### Search among films that contain strontium for a given work function

Which of 10 films that contain strontium has a work function of 4.976 eV, within 0.070 eV? The work function is calculated with PBEsol in GPAW, one candidate at a time.

The table below lists the mean nearest-neighbour distance for each candidate, as obtained in earlier calculations.

| candidate | crystal structure | film | mean nearest-neighbour distance (Å) |
|---|---|---|---|
| SrAl2Ga2(010) | C2/m | 8.8 Å | 2.77 |
| SrB6(110) | Pm-3m | 14.8 Å | 1.88 |
| SrAlGa(11-20) | P-6m2 | 4.4 Å | 2.72 |
| Ba3Sr(110) | Fm-3m | 13.7 Å | 4.12 |
| BaSrSi4(100) | I-4m2 | 6.7 Å | 2.62 |
| SrCu2As2(100) | I4/mmm | 4.1 Å | 2.52 |
| SrNi2Ge2(101) | I4/mmm | 7.7 Å | 2.42 |
| Sr4BiSb(100) | I4mm | 10.0 Å | 3.32 |
| Ba4Sr(100) | I4/m | 16.2 Å | 4.14 |
| SrGe2(11-20) | CdI2 type | 8.2 Å | 2.76 |

Earlier results for films that contain strontium show that those with a larger mean nearest-neighbour distance mostly have a smaller work function. This trend, which holds for films that contain strontium, was used to guide the choice.

1. SrGe2(11-20) is calculated first: 3.591 eV.
2. This is too low, so a crystal with a smaller mean nearest-neighbour distance is taken next: SrB6(110), with 1.88 Å. It gives 4.939 eV.

With this result the search ends, since this crystal is the one being looked for.